The question addressed here is which of 9 antimony-doped crystals reaches a change in volume per atom of 1.3 %, allowing a deviation of 0.1 %. Candidates were calculated singly with PBE in Quantum ESPRESSO 7.5. The following table lists the distance to the site's neighbours of each candidate, taken from earlier calculations.

<table>
<tr><th>candidate</th><th>crystal structure</th><th>defect</th><th>mean distance to neighbours (Å)</th></tr>
<tr><td>MgCdTe2</td><td>P3m1</td><td>Sb-doped, cell of 36 atoms</td><td>2.800</td></tr>
<tr><td>TiAs</td><td>P6_3/mmc</td><td>Sb-doped, cell of 32 atoms</td><td>2.714</td></tr>
<tr><td>Cd4SeS3</td><td>P-43m</td><td>Sb-doped, cell of 32 atoms</td><td>2.780</td></tr>
<tr><td>Ge</td><td>P6_3/mmc</td><td>Sb-doped, cell of 32 atoms</td><td>2.680</td></tr>
<tr><td>HgCdSe2</td><td>P-4m2</td><td>Sb-doped, +0.5% biaxial strain in the (001) plane, cell of 32 atoms</td><td>2.809</td></tr>
<tr><td>CuAuSnBi</td><td>P3m1</td><td>Sb-doped, cell of 36 atoms</td><td>2.874</td></tr>
<tr><td>SiO2</td><td>C2</td><td>Sb-doped, cell of 24 atoms</td><td>2.010</td></tr>
<tr><td>Al5GaAs3P3</td><td>Cm</td><td>Sb-doped, cell of 24 atoms</td><td>2.599</td></tr>
<tr><td>Si2GeN4</td><td>P1</td><td>Sb-doped, cell of 28 atoms</td><td>2.067</td></tr>
</table>

In earlier results for antimony-doped crystals, crystals with a larger distance to the site's neighbours have mostly shown a smaller change in volume per atom. This observation is used to choose among the candidates. A first calculation on Sb-doped Cd4SeS3 yields 2.1 %. The next candidate is Sb-doped HgCdSe2, selected for its larger distance to the site's neighbours of 2.809 Å, since the previous value was too high. Its result is 1.3 %. This crystal meets the target within the tolerance and is the one sought.